The question was which of 12 crystals of three elements has an extinction coefficient at 589 nm of 2.95, to within 0.09. I calculated the extinction coefficient at 589 nm for one candidate at a time with r2SCAN+D3(BJ) in VASP.

Earlier calculations already give us the band gap for every candidate, listed here:

| candidate | structure | band gap (eV) |
|---|---|---|
| ScNbF8 | Amm2 | 4.64 |
| Al7InAs8 | P-3m1 | 0.00 |
| ZnCN2 | R-3m | 2.50 |
| Hg4Se3S | Cc | 1.39 |
| SiSbTe3 | R-3 | 0.74 |
| Hg4Se3S | P-1 | 1.30 |
| Mg2ZnAs2 | P3m1 | 0.97 |
| Hg4Se3S | Cm | 1.26 |
| AgAuS2 | C2/m | 0.00 |
| Zr2PtS6 | P-31m | 1.47 |
| Al7InP8 | P-3m1 | 0.00 |
| NbAlF8 | Amm2 | 4.81 |

For crystals of three elements, previous results suggest that where the band gap is larger, the extinction coefficient at 589 nm is mostly lower. I let that guide the search.

First up was ZnCN2, at 0.00.

With the result too low, I turned to Al7InAs8, which has a smaller band gap (0.00 eV), and obtained 2.90.

So this is the crystal in question, and the search ended after two runs.